**Finding a crystal with a target minimum direct gap among crystals that contain aluminium**

This search asks which of 13 crystals that contain aluminium reaches a minimum direct gap of 4.827 eV, with a tolerance of 0.100 eV. The calculations use rev-vdW-DF2 in VASP and treat the candidates one by one. For these calculations we started from crystal structures that had been relaxed with r2SCAN. The table below gives the mean atomic mass of each candidate, a value we already know before the search begins.

```
candidate   structure  mean atomic mass (u)
AlGa2As3         P3m1                 65.20
Sr2NbAlO6      P4/mmm                 39.11
ScAlN2           P3m1                 24.99
NaAlO2       P4_12_12                 20.49
Ga3AlAs4         P3m1                 66.98
LiAlO2       P4_12_12                 16.48
AlIn3P4            Pm                 61.92
AlGa3InN5         R3m                 42.10
ScAlSb2O6         R3m                 41.15
Lu2ScAlO6        C2/m                 51.79
AlGa3InP5         R3m                 50.58
Al2CuAsSe2      I-4m2                 58.40
Al5Sb3P2          R3m                 56.21
```

To choose among the candidates, we rely on earlier results for crystals that contain aluminium. In those, a higher mean atomic mass has mostly been accompanied by a smaller minimum direct gap. We begin with Ga3AlAs4, whose minimum direct gap comes out as 0.546 eV. To bring the value up toward the target, we pick a crystal with a lower mean atomic mass, namely NaAlO2 with 20.49 u. It yields 3.765 eV. That falls short of the target, so we move to a lower mean atomic mass and calculate LiAlO2 (16.48 u). The result is 4.837 eV. Since this result falls within the tolerance, we have found the crystal that matches 4.827 eV, after three runs.